## Finding the thickness of a film with (10-10) faces that gives HfN (NiAs type) a target mean nearest-neighbour distance

Using PBE as run in CP2K, calculations are performed for HfN (NiAs type) at several values of the thickness of a film with (10-10) faces until its mean nearest-neighbour distance lies within 0.003 Å of 2.221 Å. It should be kept in mind that the runs are restricted to the settings 5.5, 8.2, 10.9 and 13.6 Å.

Starting at 8.2 Å, the calculation returns 2.209 Å. This is too low, and a single run does not show which way the setting should move, so a second run is made at 13.6 Å. It gives 2.230 Å. The target is enclosed by the runs at 8.2 Å and 13.6 Å. A calculation at 10.9 Å, which lies between them, gives 2.221 Å. With 2.221 Å at 10.9 Å, the target of 2.221 Å is met, after three runs in total.